We searched for the biaxial strain in the (001) plane at which the in-plane stress of Ti4H5 (P-42m) equals -5.4 GPa to within 0.4 GPa. All runs used PBE as implemented in CP2K. Runs can be performed at -3, -1.5, +1.5 and +3 %, and at no other setting.

A first calculation at +1.5 % yielded 1.9 GPa.

So far the result is too high. It is known that more stretching needs more tensile stress. The search therefore moves to -3 %. There the value is -5.2 GPa.

This meets the tolerance. In total, the search required two runs.